**Dependence of the volume per atom of Cu2GeTe3 (Imm2) on biaxial strain in the (100) plane**

At which biaxial strain in the (100) plane does the volume per atom of Cu2GeTe3 (Imm2) equal 28.09 Å³, within 0.06 Å³? The question is answered by PET-OMat-S calculations in UPET. The setting can take only the values -2, -1, 0, +1 and +2 %, and no others are available for calculation.

Starting at 0 %, the calculation gives 27.54 Å³. At this stage the result was too low. It is known that stretching a crystal usually gives it more volume. Accordingly, the search moved to +2 %, where the calculated value was 28.09 Å³. As this is within the tolerance of the target value, no further runs were made. The search required two runs.